Target: an effective electron mass of 1.118 mₑ, within 0.060 mₑ, among 12 crystals of four elements. Method: PBEsol in VASP, one candidate per run. The table below summarises the band gap for each candidate, taken from earlier calculations.

```
candidate,band gap (eV)
Mg2Zn2Te3S (Cm),1.1
ZrHf2SiO8 (C222),4.0
Zn4CdSeS4 (Cm),1.5
HfSi3PbO9 (P-6c2),3.7
Sc2AlGa2N5 (C2/m),1.2
K2TaNbO6 (Fm-3m),1.8
MgZn2CdO4 (Ima2),0.9
Zn4SiSn3P8 (C2),1.1
TiSi2SnO8 (Pm),1.6
Sc2AlBiO6 (P-6m2),1.8
ScTaSi2O8 (I-4m2),3.7
HfSi2SnO8 (Fmm2),3.5
```

In earlier results for crystals of four elements, those with a larger band gap mostly also had a larger effective electron mass. This trend is used to decide which candidate to try next. The first run is for Sc2AlBiO6 and gives 0.674 mₑ. The value is too low, so the search turns to a larger band gap: HfSi2SnO8, at 3.5 eV, gives 1.115 mₑ. With this the search is complete. This crystal meets the target of 1.118 mₑ within the tolerance.